**Selection among crystals of space group Immm of a crystal with a prescribed transverse speed of sound**

One of 13 crystals of space group Immm with a transverse speed of sound of 5.15 km/s, within a tolerance of 0.10 km/s, is sought. The candidates are calculated in turn with PET-OMat-S, using UPET 0.3.1.

Values of the mean nearest-neighbour distance are available from earlier calculations for all candidates and are summarised in the following table.

| candidate | mean nearest-neighbour distance (Å) |
|---|---|
| Mg2VO3 | 2.1329 |
| KNa2Cl3 | 2.8674 |
| Hf2NbC3 | 2.2884 |
| TiNbSi2 | 2.5907 |
| TiVSi2 | 2.5377 |
| Co2Ni3 | 2.4572 |
| Sc2Se3 | 2.7015 |
| Sc2GaN3 | 2.1904 |
| K5NaMnCl8 | 2.8407 |
| TiTaSi2 | 2.5867 |
| Hf3Ti4N7 | 2.1571 |
| AgW3 | 2.6978 |
| Zr2HfN3 | 2.2670 |

For crystals of space group Immm, a larger mean nearest-neighbour distance has mostly been found to go with a lower transverse speed of sound in earlier results, and the choice of the next candidate is guided accordingly. As the first candidate, Hf2NbC3 is taken. Its transverse speed of sound comes out as 4.00 km/s. The value is too low. The next candidate is therefore Mg2VO3, whose mean nearest-neighbour distance is smaller, at 2.1329 Å, and for which 5.16 km/s is obtained. The target of 5.15 km/s is met within the tolerance, and the search among the crystals ends here.